Which of 14 crystals of space group P4/mmm had a maximum zone-centre phonon frequency without LO shift of 652.5 cm⁻¹, within 20.0 cm⁻¹? We calculated one candidate after another with MACE-MPA-0 in MACE 0.3.16.

For guidance, the mean atomic mass was already available for every candidate, as listed.

```json
[
  {"candidate": "ZrVC2", "mean atomic mass (u)": 42},
  {"candidate": "KCu4O3", "mean atomic mass (u)": 43},
  {"candidate": "Fe2Co2N", "mean atomic mass (u)": 49},
  {"candidate": "Eu2TiSnO6", "mean atomic mass (u)": 57},
  {"candidate": "CoNi6Pt", "mean atomic mass (u)": 76},
  {"candidate": "ScPtSn2", "mean atomic mass (u)": 119},
  {"candidate": "NbSnPb2O6", "mean atomic mass (u)": 72},
  {"candidate": "Nb3Co2Cu", "mean atomic mass (u)": 77},
  {"candidate": "TiPtSi2", "mean atomic mass (u)": 75},
  {"candidate": "Hf5CrN6", "mean atomic mass (u)": 86},
  {"candidate": "WMoSi2Ge2", "mean atomic mass (u)": 80},
  {"candidate": "Gd4BiSbS4", "mean atomic mass (u)": 109},
  {"candidate": "CuPbTe2", "mean atomic mass (u)": 131},
  {"candidate": "Ni4PtSi5", "mean atomic mass (u)": 57}
]
```

The choice was guided by earlier results for crystals of space group P4/mmm: a higher mean atomic mass mostly went with a lower maximum zone-centre phonon frequency without LO shift.

For the first candidate, Fe2Co2N, the maximum zone-centre phonon frequency without LO shift came out as 594.8 cm⁻¹.

The value fell short of the target, so we moved to a lower mean atomic mass and took ZrVC2 (42 u), which gave 654.7 cm⁻¹.

That matched the target of 652.5 cm⁻¹, so the search stopped after two runs.